This section locates the share of Te replaced by S at which the calculated mean nearest-neighbour distance of BeTe (zinc blende) equals 2.2557 Å, within 0.0100 Å. All runs use rSCAN in GPAW 26.7.0. Runs can be carried out only at 0, 25, 50, 75 and 100 %, with no intermediate settings.

At 25 %, the initial calculation yields 2.2826 Å.

Too high, but a single point leaves the direction open, so a second run follows at 75 %. It yields 2.1772 Å.

As the target falls between the values at 25 % and 75 %, we try 50 %, which gives 2.2349 Å.

Between the neighbouring settings 25 % and 50 %, the results enclose the target of 2.2557 Å without either falling inside the tolerance. The best available value is 2.2349 Å, obtained with 50 %. Interpolating linearly, the target would be reached at about 39 %.

The table below summarizes every run in chronological order.

```
share replaced (%)  mean nearest-neighbour distance (Å)
25                                               2.2826
75                                               2.1772
50                                               2.2349
```